The aim is to find the biaxial strain in the (001) plane at which the strain normal to the plane of InFePN (Pmm2) reaches 2.5 %, within 0.4 %. Calculations with PBEsol in VASP 6.6.1 are used to answer this. Because the runs were restricted to -3, -1.5, +1.5 and +3 %, intermediate settings are not considered here.

A first calculation is made at -1.5 % and gives 1.7 %.

It is known that a crystal that is stretched in a plane usually gets thinner across it. With the current value too low, the search therefore continues at -3 %, where the result is 3.9 %.

The target 2.5 % falls between the results for -3 % and -1.5 %, which are adjacent settings. Both miss the tolerance. Closest: -1.5 %, at 1.7 %. A straight line between the two results crosses the target near -2.0 %.